This section identifies which of 11 crystals of space group C2/c reaches a minimum direct gap of 1.7 eV to within 0.2 eV. Each candidate is calculated in turn with PBE0@PBE in GPAW. The geometries entering these calculations had been relaxed with r2SCAN.

The candidates and their known mean atomic mass are as follows.

```
candidate  mean atomic mass (u)
Hf2N2O                       80
YTaO4                        56
CaMgSi2O6                    22
SiO2                         20
CaC2                         21
Nb2O5                        38
Ta2O5                        63
Al4CdO7                      28
ZnSi2SnO6                    34
YIn2N3                       60
Sr3Si2Sb4                    90
```

Earlier results for crystals of space group C2/c link a higher mean atomic mass to a smaller minimum direct gap in most cases, and the candidates are chosen accordingly. As the first candidate, YTaO4 has a minimum direct gap of 6.9 eV. Being above the target, the result calls for a higher mean atomic mass. The next candidate, Sr3Si2Sb4 at 90 u, gives 1.7 eV. This crystal meets the target, and no further candidates are examined.